# The ionisation energy of films with (10-10) faces: a search for a set value

Here we have 13 films with (10-10) faces. We want one whose ionisation energy is 3.3 eV, give or take 0.1 eV. The runs use PBEsol in VASP, one candidate at a time. For each candidate, earlier calculations provide the band gap. The following table collects them.

| candidate | crystal structure | film | band gap (eV) |
|---|---|---|---|
| Sc5AlN6(10-10) | P31m | 5.4 Å | 1.0 |
| CaLiP(10-10) | P-62m | 12.0 Å | 1.0 |
| BaNaBi(10-10) | P-62m | 22.3 Å | 0.3 |
| LaScO3(10-10) | P6_3/mmc | 12.9 Å | 2.9 |
| ZrSiC2(10-10) | P6_3mc | 14.3 Å | 0.2 |
| CdTe(10-10) | – | 12 Å, Te at the surface | 1.2 |
| BP(10-10) | – | 8 Å, B at the surface | 0.6 |
| AlF3(10-10) | R-3c | 7.1 Å | 6.0 |
| InAs(10-10) | wurtzite | 7.5 Å | 0.8 |
| HgSe(10-10) | wurtzite | 7.5 Å | 0.5 |
| ScAl2InO6(10-10) | P-3m1 | 5.6 Å | 2.4 |
| Ge3Sn(10-10) | P-3m1 | 3.6 Å, H-capped | 1.1 |
| GaInO3(10-10) | P6_3/mmc | 5.8 Å | 1.3 |

We choose the next candidate with a rule from earlier results. For films with (10-10) faces, the ionisation energy is mostly higher when the band gap is larger.

1. The first candidate is GaInO3(10-10). Its ionisation energy comes out as 6.4 eV.
2. The result is too high. A crystal with a smaller band gap should help. We choose ZrSiC2(10-10), at 0.2 eV, and get 3.2 eV.

It is within the tolerance, so the search ends with this crystal.